For In4PN3 (Pmm2) we search for the share of In replaced by Hg that gives a lattice parameter c of 5.51 Å within 0.01 Å. Each run is a PET-OMat-S calculation in UPET. Calculations can be done at 0, 6.25, 12.5 and 25 %, and at no other setting.

Our first setting is 0 %. It gives 5.23 Å. Because the first run already used an extreme setting and its value was too low, the search can only move in one direction. We tried 6.25 % next, which gives 5.30 Å. From the last two runs, a straight line predicts the target at roughly 25.0 %. The nearest setting on offer is 25 %. It yields 5.51 Å. The result lies within the tolerance, and we stop the search at this point.